## The strain along [0001] under uniaxial stress needed for a chosen volume per atom in GaInO3 (R32)

The question is at which strain along [0001] under uniaxial stress the volume per atom of GaInO3 (R32) reaches 11.270 Å³, within 0.008 Å³. We answer it with MACE-MPA-0+D3(BJ) calculations in MACE. Any run has to use one of -1.5, -0.75, 0, +0.75 and +1.5 %. Settings in between are not available.

Starting from 0 %, we obtain 11.351 Å³.

So far the result is too high. The physics helps here: stretching a crystal usually gives it more volume. Following that, we run -0.75 % and obtain 11.308 Å³.

A straight line through the last two runs reaches the target at about -1.41 %. The nearest available setting is -1.5 %, and it gives 11.266 Å³.

The result matches 11.270 Å³ within the tolerance, which ends the search after three runs.